We want to find the biaxial strain in the (0001) plane at which La2MgSiO6 (R-3) has a mean nearest-neighbour distance of 1.954 Å, within 0.001 Å. The runs are done with PBEsol in VASP 6.6.1. Keep in mind that calculations are available only at -3.6, -2.4, -1.2 and 0 %, so the answer has to be one of these settings.

Starting at -3.6 %, we find 1.932 Å. So far the result is too low. Recall that stretching a crystal usually moves its atoms apart. Following that, we try -1.2 % next and obtain 1.946 Å. A linear estimate from the last two points puts the target near +0.2 %. We take the closest setting, 0 %, and obtain 1.954 Å. This meets the target of 1.954 Å within the tolerance, so no further runs are needed.